### Worked exercise: screening crystals that contain zirconium for a given elastic constant C11

Out of 11 crystals that contain zirconium, the aim was to find one with an elastic constant C11 of 188 GPa, allowing 20 GPa. Candidates were calculated one after another with PBEsol in GPAW 26.7.0.

Earlier calculations had given the formation energy for every candidate. These values are collected in the following table.

```
candidate,structure,formation energy (eV/atom)
ZrHgS3,R-3c,-0.936
ZrCo3,Cu3Au type,-0.178
ZrTaGe2,R-3m,-0.401
Zr3TaC4,Pm-3m,-0.899
Zr2HfN3,I4/mmm,-1.943
ZrZn2,cubic Laves,-0.315
ZrHf3N4,Pm-3m,-1.912
ZrGeO4,I-4m2,-2.530
ZrZn,CsCl type,-0.302
ZrAs,rock salt,-1.158
ZrPb3,I4/mmm,0.002
```

Among crystals that contain zirconium, earlier results showed that the elastic constant C11 was mostly lower where the formation energy was higher. The search followed this trend. Starting with ZrZn, we found an elastic constant C11 of 154 GPa. The last value fell short of the target, so ZrTaGe2, with its lower formation energy of -0.401 eV/atom, was calculated next, giving 221 GPa. Since the last result was too high, a candidate with a higher formation energy was taken. For ZrZn2 (-0.315 eV/atom), 197 GPa was obtained. The value was close enough to 188 GPa, and the search stopped with this crystal.